At what share of Cl replaced by I does the density of BiSCl (Pnma) reach 6.64 g/cm³, within 0.04 g/cm³? We answer this with PBE+D3(BJ) calculations in Quantum ESPRESSO. Runs are limited to 0, 25, 50, 75 and 100 %, and no intermediate settings are available.

The first run, at 50 %, gives 6.48 g/cm³. The value falls short of the target. Since one run alone does not indicate the direction, we try 0 % next and obtain 6.06 g/cm³. From the last two runs, a linear estimate puts the target at roughly 69 %. The run at 75 %, the nearest available setting, gives 6.63 g/cm³. The result is within the tolerance of the target value, so no further runs are needed.

The runs described above are listed in the table below in the order in which they were carried out.

```
share replaced (%)  density (g/cm³)
50                             6.48
0                              6.06
75                             6.63
```